What strain along [001] under uniaxial stress gives Ag3Au (Cmmm) the volume per atom we want?

The question here is which strain along [001] under uniaxial stress brings the volume per atom of Ag3Au (Cmmm) to 17.830 Å³, within 0.007 Å³. We answer it with PET-OMat-S calculations in UPET. Runs are possible at -1.5, 0, +1.5 and +3 %, and at no other settings.

We start at +1.5 % and get 17.866 Å³.

With the current value too high, we can use a simple physical fact. Stretching a crystal usually gives it more volume. Following this, the search moves to 0 % and obtains 17.826 Å³. That is close enough, and the search ends.